For ZrHf3O8 (P-42m), we search for the biaxial strain in the (001) plane that yields a volume per atom of 11.352 Å³, allowing a deviation of 0.010 Å³. Each trial is a calculation with PBE in CP2K. Runs can be made at -0.5, 0, +0.5 and +1 %, but not at values in between or beyond these.

The first run, at 0 %, gives 11.168 Å³. The result up to this point is too low. It is known that stretching a crystal usually gives it more volume, so the setting has to be shifted accordingly, and with +0.5 % the calculation gives 11.253 Å³. The linear estimate based on the two most recent runs is about +1.08 %. Since +1 % is the nearest setting available, we calculate there and find 11.345 Å³. This meets the target of 11.352 Å³ within the tolerance, and so the search is finished.